We search among 10 crystals of space group C2 that contain tellurium for one with a density of 6.02 g/cm³. A difference of 0.08 g/cm³ is allowed. Each candidate is calculated in turn with r2SCAN in VASP. We start from the mean atomic mass, which is known for all candidates:

```
candidate       mean atomic mass (u)
Zn3Cd6HgTe8Se2                 112.5
AlGaCu2Te2Se2                   79.6
ZnAlInTe2S2                     75.2
ScAlCdTe2S2                     72.0
MgZnCd2Hg2Te6                  123.4
In2Ag2TeSe3                    101.2
Sn4TeSeS6                       72.8
In2CuAgTe2Se2                  101.8
Cd2TeSe                        107.8
Ga2Cu2TeS3                      61.3
```

We choose the next candidate with a rule from earlier results. For crystals of space group C2 that contain tellurium, the density is mostly higher when the mean atomic mass is higher. First we calculate In2Ag2TeSe3. Its density is 5.70 g/cm³. The value is below the target. Next comes Cd2TeSe, whose mean atomic mass is higher at 107.8 u. The result is 5.60 g/cm³. Against the rule of thumb, Cd2TeSe takes us away from the target. The mean atomic mass is not the only factor. The search continues. To bring the value up, we go to a higher mean atomic mass. The candidate MgZnCd2Hg2Te6, at 123.4 u, gives 6.05 g/cm³. So this is the crystal we were looking for.